### Searching crystals that contain barium for a given formation energy

Among 8 crystals that contain barium, which one has a formation energy of -0.35 eV/atom, within 0.07 eV/atom? I find out with MS-PBEl calculations in VASP, one crystal at a time. The following table gives the known mean atomic mass of every candidate.

```
candidate  structure  mean atomic mass (u)
BaRh2B2       I4/mmm                 72.95
BaSc2SnO6     P4/mmm                 44.19
BaIr2B2       I4/mmm                108.68
BaFe2SnO6     P4/mmm                 46.37
BaGa2SnO6     P4/mmm                 49.15
BaAl2SnO6     P4/mmm                 40.60
BaPt2B2       I4/mmm                109.82
Ba2WMoO6       Fm-3m                 65.04
```

Earlier results for crystals that contain barium show that those with a higher mean atomic mass mostly have a higher formation energy. I use this to choose the next candidate.

I start with Ba2WMoO6. The calculation gives -2.32 eV/atom.

Too low. The next candidate should have a higher mean atomic mass, so I pick BaPt2B2 (109.82 u), which gives -0.37 eV/atom.

With this result I have found the crystal I was looking for.